Among 10 crystals of space group Cmmm, a crystal with a density of states near the Fermi level of 0.37 states/eV per atom, within 0.02 states/eV per atom, was sought. Candidates were calculated one after another using PW91 in VASP.

The table below gives the known mean atomic mass of each candidate.

```json
[
  {"candidate": "NbMo", "mean atomic mass (u)": 94},
  {"candidate": "ZrHfTi2N4", "mean atomic mass (u)": 53},
  {"candidate": "TaW4Mo3", "mean atomic mass (u)": 151},
  {"candidate": "NbW", "mean atomic mass (u)": 138},
  {"candidate": "Ti3TaW4", "mean atomic mass (u)": 132},
  {"candidate": "TaW", "mean atomic mass (u)": 182},
  {"candidate": "ZrSiS4", "mean atomic mass (u)": 41},
  {"candidate": "ZrSiSe4", "mean atomic mass (u)": 73},
  {"candidate": "TaW5", "mean atomic mass (u)": 183},
  {"candidate": "AlW", "mean atomic mass (u)": 105}
]
```

Earlier results for crystals of space group Cmmm showed that those with a higher mean atomic mass mostly had a higher density of states near the Fermi level. This guided the choice of candidates.

For the first candidate, ZrSiS4, the calculated density of states near the Fermi level was 0.13 states/eV per atom. Being too low, the value called for a crystal with a higher mean atomic mass. NbMo, at 94 u, was chosen and gave 0.64 states/eV per atom. The last two results, joined by a straight line, suggested a mean atomic mass of about 66 u. The next run was therefore for ZrSiSe4, at 73 u, and gave 0.18 states/eV per atom. Outcome of the search: no match. Following the results and the rule used to choose candidates, the mean atomic mass of the wanted crystal was expected to lie between 73 u and 94 u. No untried candidate was in that window. The closest value, 0.18 states/eV per atom, came from ZrSiSe4.